Problem: at which biaxial strain in the (010) plane does the strain normal to the plane of Ca2WMoO8 (C2) reach 0.8 %, to within 0.2 %? We answer this with PBE calculations in VASP. Keep in mind that calculations are available only at -1, -0.5, +0.5 and +1 %, so the answer has to be one of these settings.

We start at +1 % and obtain −1.5 %.
So far the result is too low. Recall that a crystal that is stretched in a plane usually gets thinner across it. Following that, we try −0.5 % next and obtain 0.8 %.
That is close enough to the target of 0.8 %, and the search ends after two runs.